**Finding the share of P replaced by Sb that gives GaP (wurtzite) the wanted lattice parameter a**

Goal: the share of P replaced by Sb that brings the lattice parameter a of GaP (wurtzite) to 4.359 Å, within 0.010 Å. Each run is a calculation with PET-OMat-S in UPET. Runs are possible only at the following settings: 0, 25, 50, 87.5 and 100 %.

At 0 % the result is 3.885 Å. The starting point was the extreme setting, and the value it produced was too low. Because no setting lies further out, the remaining candidates are all on one side. Running 25 % gives 4.011 Å. That moved toward the target without reaching it. Going further, to 50 %, gives 4.134 Å. The straight line through the two latest points crosses the target at roughly 96 %. At 100 %, the nearest setting, the value is 4.389 Å. The target lies between the results at 50 % and 100 %, so the next run is at 87.5 %, between them. It gives 4.326 Å. No setting reaches the target of 4.359 Å within the tolerance. The neighbouring settings 87.5 % and 100 % give results on either side of it, but neither is close enough. The closest is 100 %, with 4.389 Å. A straight line between the two results reaches the target at about 94 %.

For reference, here are all of these runs in the order they were carried out.

```
share replaced (%),a (Å)
0,3.885
25,4.011
50,4.134
100,4.389
87.5,4.326
```